**Search for a specified formation energy among crystals that contain zinc**

Calculations with SevenNet-l3i5 in SevenNet are used to search 9 crystals that contain zinc for a formation energy of -0.2891 eV/atom, within 0.0700 eV/atom. One candidate is calculated at a time.

The candidates and their mean nearest-neighbour distance, as obtained in earlier calculations, are listed in the table below.

| candidate | structure | mean nearest-neighbour distance (Å) |
|---|---|---|
| Zn2Sn3S5 | I4/mmm | 2.55 |
| SrZnTeO | Cmcm | 2.37 |
| MgZrZnRu | F-43m | 2.81 |
| Mg3ZnO4 | Pmm2 | 2.03 |
| ZnNiAgPd | Cm | 2.68 |
| Mg3Zn5O8 | Pm | 1.99 |
| CaZnSn2O6 | R3 | 2.09 |
| MgZn2CdSn2O8 | C2/m | 2.05 |
| HfZn4SnO8 | P2/m | 1.98 |

The selection relies on a trend seen in earlier results for crystals that contain zinc: those with a larger mean nearest-neighbour distance mostly have a higher formation energy.

The first candidate is SrZnTeO, whose formation energy comes out as -1.4804 eV/atom. To raise the result, the next crystal has a larger mean nearest-neighbour distance: MgZrZnRu, at 2.81 Å. Its calculation gives -0.2641 eV/atom. This crystal meets the target of -0.2891 eV/atom within the tolerance and is the one sought.